Which of 10 point defects in crystals that contain arsenic has a change in volume per atom of 1.563 %, to within 0.070 %? We calculate the change in volume per atom one candidate at a time with GFN1-xTB in tblite.

The distance to the site's neighbours of each candidate is known from previous calculations and is given in the table.

| candidate | crystal structure | defect | mean distance to neighbours (Å) |
|---|---|---|---|
| Ga3As2P | P3m1 | Se-doped, +0.5% biaxial strain in the (0001) plane, cell of 24 atoms | 2.579 |
| Al2Ga3SbAs4 | R3m | 8.33% Se | 2.457 |
| Al3AsP2 | I-4m2 | Ge-doped, cell of 30 atoms | 2.564 |
| Ga2InAs3 | Imm2 | Si-doped, cell of 30 atoms | 2.493 |
| In4As3P | P-42m | S-doped, +1.6% biaxial strain in the (001) plane, cell of 32 atoms | 2.619 |
| Al2AsP | R3m | Sn-doped, cell of 28 atoms | 2.677 |
| AlGa2As3 | I-4m2 | Si-doped, −1.2% biaxial strain in the (001) plane, cell of 30 atoms | 2.347 |
| Al4In4AsP7 | P2 | S-doped, cell of 32 atoms | 2.505 |
| Ga5BAs6 | Pmm2 | Sb-doped, cell of 24 atoms | 2.632 |
| GaAl3As4 | R3m | Pb-doped, cell of 32 atoms | 2.775 |

Among point defects in crystals that contain arsenic, a larger distance to the site's neighbours has in earlier results mostly gone with a larger change in volume per atom, and we use this to pick the next candidate. For Al2Ga3SbAs4 with 8.33% Se, the first candidate, the change in volume per atom is 1.173 %. The result is below the target. Next is S-doped Al4In4AsP7, with a larger distance to the site's neighbours of 2.505 Å, which gives 0.885 %. The result for S-doped Al4In4AsP7 moved away from the target, against the rule of thumb. So the distance to the site's neighbours is not all that counts. We continue the search. We need a higher value, so we choose S-doped In4As3P with its larger distance to the site's neighbours of 2.619 Å. It gives 0.545 %. This goes against the rule of thumb, since S-doped In4As3P moved away from the target. The distance to the site's neighbours is clearly not the only factor, and the search goes on. Since the value is too low, we move to Pb-doped GaAl3As4, which has a larger distance to the site's neighbours (2.775 Å). The result is 2.932 %. A straight line through the last two results puts the target at a distance to the site's neighbours of about 2.686 Å. Of the crystals left, Sn-doped Al2AsP comes nearest, at 2.677 Å, and gives 1.519 %. So this is the crystal that matches the target of 1.563 %, and the search ends.